Searching crystals of space group I-4 for a wanted Debye temperature

Which of 11 crystals of space group I-4 has a Debye temperature of 273.96 K, within 20.00 K? The Debye temperature is calculated with PBEsol in Quantum ESPRESSO 7.5, one candidate at a time.

For each candidate, the volume per atom was obtained in earlier calculations. The values are collected here.

```
candidate,volume per atom (Å³)
BNO4,8.04
Mg2SiSnN4,12.23
Hf2SiGeO8,9.97
Zn2InPN4,11.45
RbKTc2O8,17.66
Ba2WMoO8,16.52
AlPO4,15.49
In2CdSe4,28.04
ZnAl2Se4,23.52
AlInCdSe4,26.37
Ca2WMoO8,12.75
```

Among crystals of space group I-4, earlier results show that a larger volume per atom mostly goes with a lower Debye temperature. We use this to choose the next candidate. The first candidate is Hf2SiGeO8, with a Debye temperature of 551.27 K. That is too high, so the next candidate should have a larger volume per atom: RbKTc2O8, with 17.66 Å³. It gives 218.95 K. A straight line through the last two results puts the target at a volume per atom of about 16.39 Å³. Among the candidates left, Ba2WMoO8 comes nearest (16.52 Å³), and it gives 275.11 K. The search among the candidates therefore ends with this crystal, whose result lies within the tolerance.